Among 9 crystals of space group P6/mmm, one with a volume per atom of 11.33 Å³ (tolerance 0.20 Å³) is wanted. Candidates are calculated singly with RPBE in VASP. Known values of the mean atomic mass for the candidates:

| candidate | mean atomic mass (u) |
|---|---|
| Fe | 56 |
| TaN | 97 |
| ZrB2 | 38 |
| TiB2 | 23 |
| CeRh3B2 | 78 |
| Ni | 59 |
| Be | 9 |
| HfB2 | 67 |
| Ag | 108 |

For crystals of space group P6/mmm, earlier results link a higher mean atomic mass to a larger volume per atom in most cases. This trend guides which candidate is tried next.

For ZrB2, the first candidate, the calculated volume per atom is 10.44 Å³. Below the target, so the search turns to a higher mean atomic mass. Fe, at 56 u, yields 11.40 Å³. The search therefore ends here, with this crystal as the one sought.